I look among 9 sheets that contain antimony for one with an electron affinity of 4.874 eV within 0.050 eV, calculating each candidate in turn with r2SCAN+D3(BJ) in GPAW 26.7.0.

I list below the band gap of each candidate, as known from earlier calculations.

| candidate | form | band gap (eV) |
|---|---|---|
| Bi2Sb2Te5Se | 2 layers | 0.63 |
| InSb2S4Cl | 2 layers | 1.85 |
| BiSb5Te9 | single layer | 0.94 |
| Sb2S3 | 2 layers | 1.56 |
| YSbI6 | 2 layers | 2.92 |
| SbI3 | single layer | 2.46 |
| In2Bi2Sb2Te9 | 2 layers | 0.38 |
| BiSb3Se6 | 2 layers | 0.58 |
| Ge3Sb2O9 | single layer | 4.75 |

I chose candidates with this in mind: among sheets that contain antimony, earlier results show that the electron affinity is mostly smaller where the band gap is larger.

I start with Sb2S3, whose electron affinity comes out at 4.062 eV.

Since the value is below the target, I choose BiSb3Se6, whose band gap is smaller at 0.58 eV. Its result is 4.895 eV.

It matches the target of 4.874 eV, so the search ends with this crystal.